Target density for SnO2 (I4_1/amd) through adjustment of the share of Sn replaced by Ge

This section describes a search: at which share of Sn replaced by Ge does the density of SnO2 (I4_1/amd) come to 6.072 g/cm³, within 0.030 g/cm³? The calculations were done with PBEsol, using VASP 6.6.1. The choice is limited to 0, 25, 50, 75 and 100 %. Runs at other settings are not possible.

Our starting point is 50 %, which gives 5.804 g/cm³. Too low so far. We need a second point to see the trend, and a run at 100 % gives 5.508 g/cm³.

A linear estimate from the last two runs puts the target near 5 %. We run at 0 %, the closest setting available, and get 6.051 g/cm³. This is within the tolerance, so the search ends here.

The runs discussed above are listed in the table that follows, in the order they were performed.

```
share replaced (%),density (g/cm³)
50,5.804
100,5.508
0,6.051
```